**Search among crystals of space group P1 for a specified formation energy**

Among 8 crystals of space group P1, a crystal with a formation energy of −2.005 eV/atom ± 0.070 eV/atom is sought. Candidates are calculated one after another using VASP 6.6.1 at the PBEsol level.

For each candidate, the volume per atom has been obtained in earlier calculations. These values are listed here.

| candidate | volume per atom (Å³) |
|---|---|
| AlBP2 | 15.78 |
| Sn6Te3SeS4 | 27.83 |
| La2YScBe4O10 | 10.65 |
| AlAgTeS | 24.92 |
| SiGeC2O8 | 12.30 |
| AlGa3In4As4P4 | 23.96 |
| ZrTiSi2N4O2 | 14.34 |
| YAlGaN3 | 12.72 |

In earlier results for crystals of space group P1, the volume per atom and the formation energy mostly rise together: a larger volume per atom goes with a higher formation energy. This trend is used in selecting the next candidate.

1. La2YScBe4O10 was calculated first and yielded −3.179 eV/atom.
2. Being below the target, the result points to a larger volume per atom. For AlBP2 (volume per atom 15.78 Å³), the calculation gave −0.239 eV/atom.
3. A linear estimate from the last two points places the target near a volume per atom of 12.70 Å³. The closest remaining candidate is YAlGaN3, at 12.72 Å³, which yielded −1.232 eV/atom.
4. As the last result is too high, SiGeC2O8, with a smaller volume per atom (12.30 Å³), was calculated next and gave −1.610 eV/atom.

The search was ended without a match. On the basis of the results so far and the rule that guided the search, the wanted crystal is expected to have a volume per atom between 10.65 Å³ and 12.30 Å³, but none of the untried candidates falls in that range. The closest result was obtained for SiGeC2O8, at −1.610 eV/atom.